Exercise: at which strain along the line at right angles to a shortest lattice vector under uniaxial stress does the electron affinity of PbO (single layer) reach 1.946 eV, within 0.006 eV? We answer this with calculations using PBE in VASP. The runs can be done at -2.4, -1.2, 0, +1.2 and +2.4 %. No other settings are possible.

The first run is at +2.4 %. It gives 1.928 eV.

Step 2. The value from the first run is too low. That run used an end setting, so all remaining settings lie on one side of it. We take +1.2 % next. The result is 1.957 eV. Compare the neighbouring settings +1.2 % and +2.4 %. One result lies above 1.946 eV and one below. Neither is within the tolerance, so no setting fits. The nearer result belongs to +1.2 %: 1.957 eV. A straight line between them meets the target at about +1.7 %.